The minimum direct gap of SnS2 (CdI2 type) as a function of biaxial strain in the (0001) plane, and where it hits the target

Target: a minimum direct gap of 1.889 eV for SnS2 (CdI2 type), with a tolerance of 0.030 eV. The setting to vary is the biaxial strain in the (0001) plane, and the calculations use PBE+D3(BJ) in the unnamed code. Only the settings -0.8, 0, +0.8 and +1.6 % are available, so the search is limited to these values.

First setting: 0 %. Result: 1.700 eV. Too low so far. To learn which way to move, we add a run at +0.8 %, which gives 1.490 eV. Following a straight line through the two latest results, the target should lie near −0.72 %. The run at −0.8 %, the nearest setting, gives 1.870 eV. That is within the tolerance, and the search ends after three runs.